Question: at what thickness of a film with (10-10) faces is the minimum direct gap of CdO (wurtzite) equal to 0.7 eV, within 0.1 eV? Method: PBE calculations with SIESTA. The structures themselves were relaxed with LDA, not with the method used for the values. Only the settings 6.2, 9.3, 12.4 and 15.5 Å are available for runs.

Start with 12.4 Å: the result is 0.3 eV.

Too low. To learn which way to move, we run a second time at 9.3 Å and get 0.4 eV.

The step helped but was too short. Continuing to 6.2 Å gives 0.7 eV.

That is close enough to the target of 0.7 eV, and we are done after three runs.